The task is to find, among 8 crystals of space group Cm, one whose mean nearest-neighbour distance is 2.58 Å, within 0.02 Å. I calculate candidates one by one with PET-OMat-S in UPET 0.3.1. The mean atomic mass is known for all candidates, as listed below.

```
candidate    mean atomic mass (u)
Zn2Hg3Se2S3                  98.7
YScGaN3                      40.9
Si3Ge4Sn                     61.7
AlGa3InN5                    42.1
WSnO5                        54.6
Al3NiAg3                     66.2
Si4GeSn2C5                   40.2
Al2B3N5                      15.6
```

I let earlier results for crystals of space group Cm guide the choice. In those, the mean nearest-neighbour distance is mostly larger where the mean atomic mass is higher.

First comes AlGa3InN5. Its mean nearest-neighbour distance is 2.07 Å. Since the result lies below the target, I pick Al3NiAg3, whose mean atomic mass is higher at 66.2 u. It gives 2.58 Å. It falls within the tolerance, so this crystal is the one, found after two runs.